**Screening of crystals of 5 elements by band gap**

A band gap of 1.03 eV, within 0.20 eV, is the target of this search among 10 crystals of 5 elements. For each candidate, the band gap is obtained from a separate PBEsol calculation in GPAW 26.7.0 with local orbitals. The geometries are those obtained from an earlier relaxation with PBE.

For all candidates, the mean atomic mass is available in advance, as listed below.

\begin{tabular}{lr}
\hline
candidate & mean atomic mass (u) \\
\hline
BaCNClO (P2\_1/m) & 43 \\
AlGaCo2Cu2As2 (P2\_1) & 61 \\
BaCSNCl (P2\_1/m) & 46 \\
ZrHfSiGeO8 (I-4) & 42 \\
K3NbAg6P2S12 (I222) & 54 \\
AlGaCo2Cu2As2 (Pm) & 61 \\
NaLiNbSbS6 (R3) & 44 \\
BaTeCNCl (P2\_1/m) & 65 \\
NaLiZrMoO6 (R3) & 31 \\
Al3In3Sb4AsP (Cm) & 85 \\
\hline
\end{tabular}

Earlier results for crystals of 5 elements show that those with a higher mean atomic mass mostly have a smaller band gap. This is used to guide the choice of candidates. The calculation of AlGaCo2Cu2As2 (P2_1) is carried out first and gives 0.00 eV. A lower mean atomic mass is sought in the next candidate because the last result lies below the target. This leads to K3NbAg6P2S12, with 54 u, which gives 1.04 eV. The target is thereby met within the tolerance, and this crystal is taken as the one looked for.